# Adjusting the biaxial strain in the (001) plane to obtain a chosen minimum direct gap for In2SiGeO7 (Cm)

The question addressed by these PBE+D3(BJ) calculations in VASP is at which biaxial strain in the (001) plane the minimum direct gap of In2SiGeO7 (Cm) equals 2.625 eV, within a tolerance of 0.020 eV. All crystals were first relaxed with PBEsol, and the calculations were then performed on the relaxed structures. Runs can be performed at -2, -1, 0, +1 and +2 %, and at no settings in between.

The first run, at −1 %, gives 2.744 eV. This is too high, and a single run does not show which direction to go, so a second run is made at −2 %. It gives 2.853 eV.

A linear estimate from the last two results places the target near +0.1 %, so the next run is at 0 %, the closest available setting. It yields 2.633 eV. That value is close enough to the target of 2.625 eV, and no further runs are needed.